The aim is to find the biaxial strain in the (001) plane at which CaSiO3 (cubic perovskite) has a density of 4.28 g/cm³, within 0.01 g/cm³. Each run is an HSE06 calculation in VASP 6.6.1. Runs are possible at -2.25, -1.5, -0.75 and 0 % only.

Starting at 0 % gives 4.24 g/cm³.

The current value is too low. Since stretching a crystal usually lowers its density, the next run uses −1.5 %, which gives 4.31 g/cm³.

A linear estimate from the last two runs puts the target near −0.86 %. The next run is at −0.75 %, the closest setting available, and gives 4.28 g/cm³.

This is within the tolerance, and the search ends after three runs.